Among 9 crystals of four elements, we want the one whose effective electron mass lies within 0.040 mₑ of 0.583 mₑ. We calculate the effective electron mass for one candidate at a time with r2SCAN, using VASP 6.6.1. Earlier calculations give the following values of minimum direct gap for the candidates:

| candidate | structure | minimum direct gap (eV) |
|---|---|---|
| Y2Sc2GaN5 | C2/m | 1.64 |
| LaLuSi2O7 | C2 | 5.28 |
| Mg6TeSe3S2 | P3m1 | 1.98 |
| Ba3Ti2SnO9 | Cmm2 | 2.89 |
| CaHfPb2O6 | P4mm | 2.12 |
| Na3TaNb2O9 | Amm2 | 2.96 |
| AlGa2As2P | P3m1 | 1.54 |
| AgHgPS3 | Cc | 1.59 |
| CdMoSiO6 | P312 | 2.46 |

For crystals of four elements, previous results indicate that the effective electron mass mostly rises with the minimum direct gap: a larger minimum direct gap tends to mean a larger effective electron mass. The choice of candidate follows this trend.

Run 1: AlGa2As2P, giving 0.094 mₑ. That is below the target, so the next candidate should have a larger minimum direct gap: Na3TaNb2O9, whose minimum direct gap is 2.96 eV. It gives 0.506 mₑ. Since the value is too low, the next choice is LaLuSi2O7, whose minimum direct gap of 5.28 eV is larger. It yields 0.557 mₑ. That meets the requirement, and this crystal is the one the search was after. The search took three runs.